## Finding a target band gap among crystals of two elements

Using PBE0 in VASP 6.6.1, I calculate the band gap of 12 crystals of two elements one by one until one comes to 5.38 eV, within 0.20 eV. The mean atomic mass of each candidate is already known and listed below.

\begin{tabular}{lrr}
\hline
candidate & structure & mean atomic mass (u) \\
\hline
KI & zinc blende & 83.0 \\
CdS & zinc blende & 72.2 \\
BP & zinc blende & 20.9 \\
KBr & R3m & 59.5 \\
BN & Fmm2 & 12.4 \\
GaN & wurtzite & 41.9 \\
AgRh & WC type & 105.4 \\
EuS & rock salt & 92.0 \\
K2Se & antifluorite & 52.4 \\
PbO & zinc blende & 111.6 \\
PbSe & zinc blende & 143.1 \\
SrCl2 & fluorite & 52.8 \\
\hline
\end{tabular}

Earlier results for crystals of two elements show that those with a higher mean atomic mass mostly have a smaller band gap. I use this to choose the next candidate.

1. I start with GaN. The calculation gives 3.93 eV.
2. I need a higher value, so I go to a crystal with a lower mean atomic mass. For BP, with 20.9 u, I get 2.74 eV.
3. With BP I am further from the target than before, against the rule of thumb. Mean atomic mass is not all that matters here, and I keep searching. Since the value is too low, I move to BN, whose mean atomic mass is lower at 12.4 u. The result is 5.43 eV.

That fits 5.38 eV within the tolerance, and the search ends after three runs.